Goal: a transverse speed of sound of 2.6 km/s, within 0.1 km/s, among 16 crystals of space group P2/m. The transverse speed of sound comes from PET-OMat-S calculations in UPET 0.3.1, one candidate at a time.

Earlier calculations provide the volume per atom for all candidates, listed here.

| candidate | volume per atom (Å³) |
|---|---|
| HfV7N8 | 9.2 |
| HfTi2VN4 | 10.0 |
| Ba2Mg3Hf2Co2 | 25.1 |
| Co2AgPd | 13.9 |
| NbV3O8 | 11.0 |
| Ge3C | 18.1 |
| BaCaMg4P4 | 23.7 |
| BaSrMg4Sb4 | 32.0 |
| Cu2AgIr | 14.1 |
| Hf4Si3Ge | 18.1 |
| MnFe2Co | 11.3 |
| AlCo2Ag3 | 14.9 |
| CoNiRu2Si8 | 14.2 |
| FeNi2Pt3 | 13.2 |
| CoNiAu2Sn4 | 20.0 |
| Ta7W | 18.0 |

The choice is guided by earlier results for crystals of space group P2/m. In these, crystals with a larger volume per atom mostly have a lower transverse speed of sound.

Starting with NbV3O8, the transverse speed of sound is 4.5 km/s. Too high, so I pick Ba2Mg3Hf2Co2, whose volume per atom is larger at 25.1 Å³. Its result is 1.8 km/s. A straight line through the last two results puts the target at a volume per atom of about 20.9 Å³. Of those left, CoNiAu2Sn4 comes nearest (20.0 Å³). It gives 1.9 km/s. That is too low, so the next candidate should have a smaller volume per atom: AlCo2Ag3, with 14.9 Å³. It gives 1.9 km/s. Too low, so I pick FeNi2Pt3, whose volume per atom is smaller at 13.2 Å³. Its result is 2.5 km/s. The search is complete after five runs, since this crystal is the one that was looked for.